## Screening of crystals that contain lead for a specified band gap

To determine which of 13 crystals that contain lead has a band gap of 4.3 eV (tolerance 0.2 eV), successive HSE06 calculations were performed in VASP, one candidate at a time. All calculations were carried out on structures relaxed beforehand with r2SCAN.

The mean atomic mass, which is already known for every candidate, is listed below.

```
candidate  structure  mean atomic mass (u)
SrZr2PbO6     P4/mmm                  57.3
MgSnPbSe3       P3m1                  97.9
PbF2        fluorite                  81.7
SiPbAs2        I-42d                  96.3
Sc2PbB2O7        R32                  35.9
Zr5CdPb3    P6_3/mcm                 132.2
Ba2SnPbO6      Fm-3m                  69.7
SrPbTe2         R-3m                 137.5
HfPbN2        P4/nmm                 103.4
MgWPb2O6       Fm-3m                  71.9
SrPbO2        P4/mmm                  81.7
PbTiO3          P4mm                  60.6
Pb8SeS7         P2/m                 122.6
```

Earlier data for crystals that contain lead suggest that the mean atomic mass and the band gap vary in opposite directions: where the mean atomic mass is higher, the band gap is mostly smaller. The choice of candidates followed this pattern.

The first candidate, MgWPb2O6, gave a band gap of 3.6 eV. Since the value was too low, PbTiO3 was calculated next, its mean atomic mass of 60.6 u being lower. The result was 3.0 eV. PbTiO3 did not follow the expected trend and moved the result away from the target. Since the mean atomic mass evidently does not account for everything, further candidates were calculated. Since the value was too low, Sc2PbB2O7 was calculated next, its mean atomic mass of 35.9 u being lower. The result was 5.6 eV. A straight line through the last two results places the target at a mean atomic mass of about 48.2 u. Of the remaining candidates, SrZr2PbO6 (57.3 u) comes closest, and it gave 4.3 eV. As the value lies within the tolerance, this is the crystal sought, found after four runs.